## Tuning the strain normal to the plane of HfPtS4 (P2/m) through the biaxial strain in the (100) plane

The task is to determine the biaxial strain in the (100) plane that brings the strain normal to the plane of HfPtS4 (P2/m) to −0.85 % ± 0.20 %, by calculations with PBE+D3(BJ) in VASP. Runs can be performed at -2, -1, +1 and +2 % and at no other settings.

The first run, at +2 %, gives −1.77 %.
The value so far is too low. Since a crystal that is stretched in a plane usually gets thinner across it, the next setting is +1 %. It gives −0.87 %.
This meets the tolerance. The search is complete.